Runs with CHGNet 0.3.0 in the chgnet package search for the biaxial strain in the (0001) plane that brings the in-plane stress of Rb3Sb (P6_3/mmc) to 0.50 GPa, within 0.04 GPa. At -2.4, -1.2, +1.2 and +2.4 % a run is possible, and at no other setting.

A first calculation at +1.2 % returns 0.31 GPa.

The value so far is too low. Since more stretching needs more tensile stress, the next setting is +2.4 %. It gives 0.49 GPa. Close enough to 0.50 GPa. The search stops after two runs.